# Finding the biaxial strain in the (0001) plane at which Zr3Hf2O10 (R-3m) has a desired density

To establish the biaxial strain in the (0001) plane at which the density of Zr3Hf2O10 (R-3m) equaled 7.700 g/cm³ to within 0.009 g/cm³, a series of SevenNet-l3i5 calculations was run in SevenNet. Only the settings 0, +1, +2 and +3 % were available for the calculations.

The first run, at +1 %, gave 7.763 g/cm³. The result was too high, so the next setting was taken on the side indicated by the relation that stretching a crystal usually lowers its density. +3 % was then calculated, giving 7.640 g/cm³. Drawing a straight line through the last two points gave an estimate of about +2.0 %. The nearest available setting was +2 %, which gave 7.702 g/cm³. The result was accordingly accepted as matching the target of 7.700 g/cm³, and the search was stopped.